## Selecting among crystals that contain arsenic by minimum direct gap

Among 14 crystals that contain arsenic, the task is to find one with a minimum direct gap of 1.68 eV, within 0.10 eV. The minimum direct gap is calculated with LDA in VASP, one candidate at a time. The calculations were performed on crystal structures previously relaxed with PBE.

The table below lists the mean atomic mass of each candidate, which is already known.

```
candidate          mean atomic mass (u)
Al2AsP (Cm)                        40.0
AlGa5As6 (R3)                      68.8
Ga6AsP5 (Cm)                       54.0
Ta2NbAsO10 (Amm2)                  49.3
AlBAs2 (R3m)                       46.9
Al3Ga2AsP4 (R3m)                   41.9
Mg2AsI (R3m)                       62.6
Li2TaAsO6 (R-3)                    36.6
NaCaAsO4 (Pnma)                    28.9
NaCdAsO4 (Pnma)                    39.2
LiGaAsI (R3m)                      69.6
Al2Ga2InAs5 (Cm)                   68.3
Y4CdAs4S (R3m)                     80.0
Ga2In3AsP4 (R3m)                   68.3
```

The selection is guided by a trend seen in earlier results for crystals that contain arsenic: a higher mean atomic mass mostly comes with a smaller minimum direct gap.

1. First, NaCdAsO4 is calculated, giving 1.97 eV.
2. This is too high, so the next candidate has a higher mean atomic mass: Al3Ga2AsP4, whose mean atomic mass is 41.9 u. It gives 1.23 eV.
3. The result is below the target. We therefore move to a crystal with a lower mean atomic mass, namely Al2AsP (40.0 u), which gives 1.69 eV.

That value is close enough to 1.68 eV, so this crystal is the one sought, found after three runs.